The question was at which strain along [0001] under uniaxial stress the mean nearest-neighbour distance of Mg2SeS (P3m1) reached 2.486 Å, within 0.001 Å. We answered it with PBEsol calculations in VASP. We could run the calculations at -1, 0, +1 and +2 % and at no other settings.

The search began at 0 %, which gave 2.478 Å.

So far the result was too low. It is known that stretching a crystal usually moves its atoms apart. That pointed to +2 % as the next setting. The run gave 2.486 Å. That fell within the tolerance. No further run was needed.